## Screening sheets that contain bromine for a target electron affinity

Which of 9 sheets that contain bromine has an electron affinity of 4.488 eV within 0.010 eV? The electron affinity is calculated with rev-vdW-DF2 in Quantum ESPRESSO, one candidate at a time.

The mean nearest-neighbour distance of each candidate, known from earlier calculations, is listed below.

<table>
<tr><th>candidate</th><th>form</th><th>mean nearest-neighbour distance (Å)</th></tr>
<tr><td>SnPbBr4</td><td>2 layers</td><td>3.02</td></tr>
<tr><td>MoBr2O2</td><td>single layer</td><td>2.04</td></tr>
<tr><td>Sn2AsBr</td><td>single layer</td><td>2.77</td></tr>
<tr><td>Ge2PBr</td><td>2 layers</td><td>2.50</td></tr>
<tr><td>PbBrF</td><td>single layer</td><td>2.75</td></tr>
<tr><td>PbBr2</td><td>parallel, Br over Br</td><td>3.06</td></tr>
<tr><td>CdBr2</td><td>parallel, Br over a deeper Br</td><td>2.80</td></tr>
<tr><td>InBr3</td><td>2 layers</td><td>2.71</td></tr>
<tr><td>GePbPBr</td><td>single layer</td><td>2.64</td></tr>
</table>

Earlier results for sheets that contain bromine show that those with a larger mean nearest-neighbour distance mostly have a smaller electron affinity, which guides the choice.

The search begins with Sn2AsBr, with an electron affinity of 4.749 eV. A larger mean nearest-neighbour distance should lower the result, so SnPbBr4 (3.02 Å) is calculated next, giving 4.493 eV. This is the crystal sought, and the search ends.